Finding the share of Al replaced by Ga that gives Al2O3 (R3m) a target lattice parameter c

The task is to find the share of Al replaced by Ga at which Al2O3 (R3m) has a lattice parameter c of 17.41 Å, to within 0.03 Å. The calculations use PBEsol in Quantum ESPRESSO. Only 0, 25, 50, 75 and 100 % can be chosen as settings for a run.

The first run, at 0 %, gives 17.33 Å.

With the first run at one end of the range giving too low a value, the search can only continue toward the other end. The next step is 50 %, which yields 17.62 Å.

The linear estimate from the two latest results is about 14 %. The closest setting to that is 25 %, which gives 17.43 Å.

With this, we are within the tolerance of the target, and no further runs are needed.